### Adjustment of strain along [010] under uniaxial stress for a prescribed band gap of BaCaTi2O6 (Pmm2)

The strain along [010] under uniaxial stress at which the band gap of BaCaTi2O6 (Pmm2) comes to 2.302 eV, within 0.006 eV, is sought. Calculations were performed with r2SCAN in GPAW 26.7.0. No settings other than 0, +1.5, +3 and +4.5 % were considered in the calculations.

The value obtained in the first run, at 0 %, is 2.381 eV. A value that was too high was obtained in the first run, which used one of the two extreme settings. The remaining candidates all lay on one side, and +3 % was taken next. The result was 2.298 eV. The target 2.302 eV is thereby reached within the tolerance, and no further runs were made.